Which of 12 crystals of space group P4/mmm that contain phosphorus has a density of 3.23 g/cm³, within 0.20 g/cm³? We calculate the density one candidate at a time with PET-OMat-S in UPET. The table gives the known mean atomic mass of every candidate.

| candidate | mean atomic mass (u) |
|---|---|
| CsBe4P3 | 32.74 |
| Al2SbP | 51.67 |
| MgPd5P | 83.91 |
| Li5MgP | 12.85 |
| Mg4PbBi2P2 | 87.15 |
| GaNi5P | 56.31 |
| Li2PbPN | 53.21 |
| Mg4PbSb2P2 | 67.77 |
| Sr6SbPN2 | 70.65 |
| HfNbPC | 78.60 |
| Ca6AsPN2 | 37.44 |
| In2SbP | 95.59 |

Earlier results for crystals of space group P4/mmm that contain phosphorus show that a higher mean atomic mass mostly goes with a higher density, which guides the choice.

We start with MgPd5P, whose density comes out as 9.03 g/cm³. To lower the result, the next candidate has a lower mean atomic mass: CsBe4P3 at 32.74 u, yielding 3.16 g/cm³. This crystal is the one sought, and the search ends.